Objective: find the biaxial strain in the (0001) plane at which the mean nearest-neighbour distance of W4Te3Se5 (P3m1) reaches 2.596 Å, within 0.001 Å. Method: LDA calculations in SIESTA 5.4.2. The accessible settings are limited to -1, 0, +1 and +2 %.

The first run, at 0 %, gives 2.584 Å. Status: too low. Because stretching a crystal usually moves its atoms apart, the search moves to +2 %, which yields 2.596 Å. This is within tolerance of the target, and the search ends.